For AlGa3In2N6 (Cm), the share of Ga replaced by Sc is varied until the Young's modulus is 201.01 GPa within 5.00 GPa. All runs use SevenNet-l3i5 in SevenNet 0.13.0. The available settings are limited to 0, 33.3, 66.7 and 100 %.

Starting at 33.3 % gives 161.16 GPa.

Too low, with no direction known from one run. A second run at 66.7 % yields 137.84 GPa.

Wrong direction. The next run, at 0 % on the other side, gives 198.40 GPa.

The result is within the tolerance, and the search stops.